### Share of Si replaced by Hf needed for Si3SnO8 (Immm) to reach a target lattice parameter b

At which share of Si replaced by Hf does the lattice parameter b of Si3SnO8 (Immm) come to 6.815 Å, within 0.040 Å? r2SCAN calculations in the unnamed plane-wave code were used to find out. The calculations could be set up at 0, 33.3, 66.7 and 100 % and at no other settings.

The starting point was 66.7 %. The result was 6.650 Å. This was too low. With only one run, the direction was not yet known, so a second run was made at 33.3 %. It gave 6.421 Å. The last two runs, joined by a straight line, indicated about 91 %. At 100 %, the closest available, the result was 6.837 Å. The tolerance was met, and the search ended here.